This report covers a search for the biaxial strain in the (001) plane that gives La2Sb (I4/mmm) a volume per atom of 33.5 Å³ within 0.1 Å³, based on r2SCAN calculations in VASP. The available settings are limited to 0, +1.2, +2.4 and +3.6 %, and no runs are possible in between.

Run 1 at 0 %: 33.0 Å³. Status: the value is too low. It is known that stretching a crystal usually gives it more volume. Setting +1.2 % lies on the side this indicates, and its result is 33.6 Å³. This agrees with the target within tolerance, which ends the search. Exactly 33.5 Å³ would correspond to about +1.00 %, by interpolation between runs.